The aim is to find the biaxial strain in the (001) plane at which the band gap of Ti2N2O (Cc) reaches 1.38 eV, within 0.01 eV. This is determined from LDA calculations in SIESTA 5.4.2. Geometries come from a prior relaxation with PBE. No runs can be made at settings other than -3.6, -2.4, -1.2 and 0 %.

Starting at -1.2 %, the result is 1.42 eV. The value is too high. A single run gives no direction, so a second run follows at 0 %, giving 1.38 eV. With this result the target of 1.38 eV is met within the tolerance, after two runs in total.